The aim is a crystal among 12 crystals that contain oxygen whose elastic constant C11 is 264.5 GPa, within 8.0 GPa. The elastic constant C11 is obtained with MACE-MPA-0 in MACE for one candidate after another.

The following values of formation energy come from earlier calculations on the candidates.

```
candidate,structure,formation energy (eV/atom)
NbSiO4,R-3m,-2.08
TiSnPb2O6,P4/mmm,-1.97
ScGa2InO6,P-3m1,-2.36
Th2PIO2,P4mm,-2.59
Ba2LuTaO6,P4/mmm,-3.27
Sr3ZnO,Pm-3m,-1.14
ZrTeO,P2_13,-2.07
ScNO4,I4_1/amd,-1.44
LiSn2BiO6,P4/mmm,-1.53
Li6MgO4,P6_3mc,-1.95
ZnSiO3,R3c,-2.15
Al5GaAg6O12,P-31m,-1.97
```

The choice among crystals that contain oxygen is guided by earlier results. Within crystals that contain oxygen, a higher formation energy mostly comes with a lower elastic constant C11.

1. A first calculation for NbSiO4 yields 214.2 GPa.
2. With the value too low, the next candidate is ScGa2InO6, with a lower formation energy (-2.36 eV/atom). It yields 256.6 GPa.

This crystal satisfies the target, and no further candidates are needed.